### Target mean nearest-neighbour distance of V2O5 (P2_1/m): scan over biaxial strain in the (001) plane

Calculations with rVV10 in the unnamed plane-wave code were used to find the biaxial strain in the (001) plane giving V2O5 (P2_1/m) a mean nearest-neighbour distance of 1.716 Å, within 0.001 Å. Runs were possible only at the following settings: -2.4, -1.2, 0, +1.2 and +2.4 %.

The search began at 0 %, which gave 1.710 Å. With the value so far too low, the search moved to the side indicated by the physics, because stretching a crystal usually moves its atoms apart. The run at +1.2 % gave 1.716 Å. This was close enough to 1.716 Å, and the search was closed after two runs.